Selecting among crystals of space group Pmm2 by transverse speed of sound

Task: find which of 11 crystals of space group Pmm2 has a transverse speed of sound of 1.60 km/s, within 0.07 km/s. Transverse speed of sound is calculated one candidate at a time with PET-OMat-S in UPET 0.3.1.

For each candidate, the mean nearest-neighbour distance is available from earlier calculations. The values are as follows.

| candidate | mean nearest-neighbour distance (Å) |
|---|---|
| Fe8Co4NiPd3 | 2.5213 |
| TiWGe2 | 2.6786 |
| Ni3Ag3Sn2 | 2.7388 |
| Co4Ni3Cu5 | 2.4756 |
| Al4SbAs2P | 2.4872 |
| MnCoPdPt5 | 2.7140 |
| TaNbP2 | 2.5443 |
| NiPdSi2 | 2.3841 |
| AlIn5As6 | 2.6110 |
| Zn3Ga2Ag3 | 2.7815 |
| Mn4Fe3CoPt4 | 2.6095 |

The choice is guided by earlier results for crystals of space group Pmm2: where the mean nearest-neighbour distance is larger, the transverse speed of sound is mostly lower.

The first candidate is AlIn5As6, with a transverse speed of sound of 2.32 km/s. The value is too high. Ni3Ag3Sn2, whose mean nearest-neighbour distance is larger at 2.7388 Å, gives 1.62 km/s. The target is met within the tolerance, and this crystal ends the search.